Adjusting the share of P replaced by Si to reach a target lattice parameter a in Nb3AsP2 (C2)

At which share of P replaced by Si does the lattice parameter a of Nb3AsP2 (C2) reach 4.8121 Å? We allow a tolerance of 0.0020 Å and find the answer with SevenNet-l3i5 calculations in SevenNet 0.13.0. It helps to know from the start that runs are possible only at 0, 8.33, 12.5 and 25 % and at no setting in between.

As a starting point we choose 12.5 %, and the calculation gives 4.8169 Å. The value is above the target. With only one result, we do not yet know which direction lowers it, so we try 0 % next and get 4.7987 Å.

If we draw a straight line through the last two results, it meets the target at roughly 9.2 %. We take the closest available setting, 8.33 %, and get 4.8110 Å. This is close enough to the target of 4.8121 Å, so the search ends after three runs.